# Matching the band gap of Bi2Te2Se (single layer) to a goal through the strain along the line at right angles to a shortest lattice vector under uniaxial stress

Using PBEsol in GPAW, we look for the strain along the line at right angles to a shortest lattice vector under uniaxial stress that brings the band gap of Bi2Te2Se (single layer) to 0.931 eV, with a tolerance of 0.005 eV. The structures used here come from an earlier relaxation with PBE. The available settings are limited to -2, 0, +1 and +2 %.

At +2 %, the first calculation yields 0.858 eV. The value from the first run, made at one end of the range of settings, is too low. The remaining candidates all lie on one side of it. Taking +1 % next, we get 0.902 eV.

A linear estimate from the last two runs points to about +0.3 %. The nearest setting we can use is 0 %, and it gives 0.933 eV. This is close enough to the target, and no further runs are needed.